# ZnCd3S4 (P3m1): setting the minimum direct gap by biaxial strain in the (0001) plane

This brief seeks the biaxial strain in the (0001) plane that brings the minimum direct gap of ZnCd3S4 (P3m1) to 1.06 eV within 0.01 eV, using LDA in VASP 6.6.1. Calculations are restricted to -2.4, -1.2, 0, +1.2 and +2.4 %, with no values in between.

First run: 1.11 eV at 0 %. This lies above the target, and one point gives no direction. A second run at +1.2 % returns 1.13 eV. The straight line through the two most recent runs meets the target at about -3.0 %. At -2.4 %, the nearest setting, the result is 1.02 eV. A straight line through the last two runs reaches the target at about -1.1 %. The nearest available setting is -1.2 %, which gives 1.08 eV. Neither -2.4 % nor -1.2 %, adjacent among the available settings, lands within the tolerance of the target value, though 1.06 eV lies between their results. Closest: -1.2 %, giving 1.08 eV. Interpolating linearly gives roughly -1.6 %.

Table of runs, in order of execution:

| strain (%) | minimum direct gap (eV) |
|---|---|
| 0 | 1.11 |
| 1.2 | 1.13 |
| -2.4 | 1.02 |
| -1.2 | 1.08 |